The task is to find, among 8 crystals that contain zirconium, one with a formation energy of -2.878 eV/atom, to within 0.100 eV/atom. Each candidate is calculated separately with PBE in CP2K 2026.2.

The table below lists each candidate with its mean atomic mass, which is known in advance.

| candidate | mean atomic mass (u) |
|---|---|
| Zr2Ta3NbSn2 (Pm) | 132.0 |
| ZrVSi2 (P4/mmm) | 49.6 |
| Sr2ZrTiS6 (P-3m1) | 50.7 |
| Ba2ZrSnO6 (P4/mmm) | 58.1 |
| BaCaZr2O6 (Cmmm) | 45.6 |
| Sr2ZrIrO6 (P4/mmm) | 55.5 |
| Zr2HfGeO8 (Pmm2) | 46.8 |
| Zr4CoPt3Si4 (Pm) | 93.5 |

For crystals that contain zirconium, previous results suggest a simple guide: where the mean atomic mass is higher, the formation energy is mostly higher as well. The candidates are picked with this in mind.

1. The search starts with BaCaZr2O6, which gives -3.227 eV/atom.
2. Since the result lies below the target, we turn to a crystal with a higher mean atomic mass. This is Sr2ZrIrO6, at 55.5 u, and it gives -2.401 eV/atom.
3. A straight line through the last two results puts the target at a mean atomic mass of about 49.8 u. Of the candidates left, ZrVSi2 comes nearest (49.6 u), and it gives -0.236 eV/atom.
4. The rule of thumb fails for ZrVSi2, whose result lies further from the target. Something besides the mean atomic mass plays a part, and the search continues. Since the result lies above the target, we turn to a crystal with a lower mean atomic mass. This is Zr2HfGeO8, at 46.8 u, and it gives -2.852 eV/atom.

This crystal is the one that was looked for, so the search ends here.